Our question: which of 12 crystals that contain indium has a minimum direct gap of 4.3 eV, within 0.2 eV? We calculate the minimum direct gap for one candidate at a time, with mBJ in VASP. All structures had already been relaxed with PBEsol. The calculations here used those structures.

Each candidate's mean atomic mass is known in advance. The table gives it:

| candidate | mean atomic mass (u) |
|---|---|
| In2Cd3GeO8 (Cm) | 54.8 |
| Zn3GaInO6 (R3m) | 43.3 |
| YAlInN3 (P2_1) | 45.5 |
| Al3GaIn2N6 (Cm) | 38.7 |
| YScIn2O6 (R3) | 45.9 |
| GaIn3Sb2As2 (Fmm2) | 100.9 |
| LiInO2 (R-3m) | 38.4 |
| Zn2Al3InO8 (R-3m) | 32.5 |
| NaInO2 (R-3m) | 42.5 |
| AlGaInSb3 (P3m1) | 96.1 |
| InAg3S2 (Ibam) | 83.8 |
| In2AsP (P-4m2) | 83.9 |

For crystals that contain indium, past results show a trend. When the mean atomic mass is higher, the minimum direct gap is mostly smaller. We let this guide the search.

We begin with InAg3S2. Its calculated minimum direct gap is 0.8 eV.

With the result below the target, the search moved to Zn2Al3InO8, whose mean atomic mass is lower at 32.5 u, and obtained 4.8 eV.

A linear estimate from the last two results points to a mean atomic mass near 38.9 u. The closest remaining candidate is Al3GaIn2N6, with 38.7 u. Its result is 2.6 eV.

From a straight line through the last two results, we expect the target near a mean atomic mass of 33.9 u. Among those left, LiInO2 is nearest, with 38.4 u. There we get 4.4 eV.

We have found the crystal we were looking for. The search is over.